Screening crystals that contain platinum for a target elastic constant C11

Calculations with SevenNet-l3i5 in SevenNet are run on 9 crystals that contain platinum in turn. The aim is an elastic constant C11 of 53.2 GPa. The tolerance is 9.0 GPa.

Each candidate has a formation energy from earlier calculations. These values are collected in the following table.

| candidate | formation energy (eV/atom) |
|---|---|
| CoNi3PdPt3 (P-4m2) | -0.086 |
| NiPt4Ge5 (P3m1) | -0.348 |
| Ta3Nb3AlPt (R3) | -0.262 |
| Al3CoNiPt (P4mm) | -0.757 |
| BaPt2Se3 (P4_12_12) | -0.899 |
| CoNi6Pt (R-3m) | 0.052 |
| MnCo9Pt2 (P-3m1) | -0.012 |
| Fe3Ni3Pt2 (P-4m2) | -0.138 |
| Ta2Al3Pt (P6_3/mmc) | -0.589 |

Among crystals that contain platinum, a higher formation energy mostly goes with a higher elastic constant C11. The search uses this to choose the next candidate.

Candidate one is Ta2Al3Pt. It yields 249.6 GPa. Since the value is too high, the next crystal needs a lower formation energy. BaPt2Se3 has a formation energy of -0.899 eV/atom. Its calculated value is 53.7 GPa. This crystal meets the tolerance. The search among candidates is complete.